Find the biaxial strain in the (001) plane at which HfSi2SnO8 (Imm2) has a band gap of 5.56 eV, within 0.01 eV. The runs use GLLB-SC in GPAW 26.7.0. All crystal structures had first been relaxed with r2SCAN. We may compute the crystal at -0.8, 0, +0.8 and +1.6 % and at no other setting.

A first run at 0 % yields 5.61 eV.
One run above the target fixes no direction, so a second is made at +0.8 %, giving 5.56 eV.
Close enough to 5.56 eV, within the tolerance. Done.